To see at which strain along [110] under uniaxial stress Na4MgTe2Cl2 (I4/mmm) attains a mean nearest-neighbour distance of 2.7908 Å, within 0.0005 Å, we run a sequence of calculations with PBE in the unnamed code. We should keep in mind that runs can only be made at the following settings: -2.25, -1.5, -0.75 and 0 %.

The first run, at 0 %, gives 2.7964 Å. The value so far is too high. Since stretching a crystal usually moves its atoms apart, the next setting should lie on the side this indicates, and so we take -0.75 %, which gives 2.7949 Å. The straight line through the two most recent results crosses the target close to -2.80 %. So we run at -2.25 %, the nearest setting, and get 2.7864 Å. If we draw a straight line through the last two points, it meets the target near -1.47 %. We take -1.5 %, the closest setting we have, and obtain 2.7905 Å. That meets the tolerance, and we can stop after four runs.